We want the biaxial strain in the (0001) plane at which ScInN2 (R-3m) has a density of 6.263 g/cm³. A deviation of up to 0.020 g/cm³ is acceptable. The calculations use PBE in VASP. Only the settings -2, -1, 0, +1 and +2 % are available for the calculations.

The first run is at +2 %. It gives 6.164 g/cm³. The value so far is too low. We know that stretching a crystal usually lowers its density. This tells us which side to search. The next setting is 0 %, and it gives 6.346 g/cm³. A straight line through the last two runs reaches the target at about +0.9 %. The nearest available setting is +1 %. It gives 6.254 g/cm³. The tolerance is met. The search took three runs.

All runs from this exercise are collected in the following table. The order is the order of calculation.

| strain (%) | density (g/cm³) |
|---|---|
| 2 | 6.164 |
| 0 | 6.346 |
| 1 | 6.254 |